**Picking a crystal from crystals that contain antimony to match a set band gap**

The task is to pick from 10 crystals that contain antimony one whose band gap is 0.424 eV, to within 0.020 eV. I run BLYP+D3(BJ) calculations in SIESTA 5.4.2 for one candidate after another. The table below shows the volume per atom for every candidate, taken from earlier calculations.

```
candidate      structure  volume per atom (Å³)
Al2Ga2SbAs3         Amm2                  24.5
Al2In2BiSbAs2       Pmm2                  29.5
AlGa3TlSb5           R3m                  30.9
AlInSbAs            Pmm2                  28.7
In3SbAs2          Cmc2_1                  31.1
In6SbAs4P             Cm                  29.6
Ga7Sb4P3             R3m                  25.5
AlIn3SbP3           Aem2                  26.7
Al2In6SbAsP6          Cm                  26.0
Mg3Sb2             P-3m1                  25.0
```

Earlier results for crystals that contain antimony show that those with a larger volume per atom mostly have a smaller band gap. I use this to choose the next candidate. For In6SbAs4P, my first candidate, I obtain 0.000 eV. Since that falls short, I pick Al2Ga2SbAs3, with the smaller volume per atom of 24.5 Å³. Its result is 0.434 eV. With this I have found the crystal for the target of 0.424 eV after two runs.